The question here is which biaxial strain in its plane gives TiVSnS6 (single layer) a mean nearest-neighbour distance of 2.3967 Å, within 0.0010 Å. It is answered by a series of PBEsol calculations in the unnamed plane-wave code. Calculations are available only at the settings -2, -1, 0, +1 and +2 %.

At 0 %, the first calculation yields 2.3821 Å. At this stage the value was too low. It is known that stretching a crystal usually moves its atoms apart. The search therefore turned to +2 %, and the result was 2.3964 Å. This meets the target of 2.3967 Å within the tolerance, and the search concludes after two runs.